# Lattice parameter a of Ta2O5 (Cmmm) as a function of share of O replaced by N

Calculations with PET-OMat-S in UPET 0.3.1 are used to find the share of O replaced by N at which the lattice parameter a of Ta2O5 (Cmmm) comes to 3.9100 Å, allowing a deviation of 0.0060 Å. Calculations can be performed only at the following settings: 0, 5, 10 and 20 %.

At 0 %, the starting point, the result is 3.8647 Å. The first run used a setting at one end of the available range, and its result was too low. Only settings on one side therefore remain, and the next run uses 10 %, which gives 3.8955 Å. Although the change moved toward the target, it fell short, so the search proceeds further, to 20 %. The result there is 3.9276 Å. Although the target of 3.9100 Å is enclosed by the results for 10 % and 20 %, two neighbouring settings, both miss the tolerance. The best available setting is therefore 10 %, with 3.8955 Å. By linear interpolation, the target would be reached at about 14.5 %.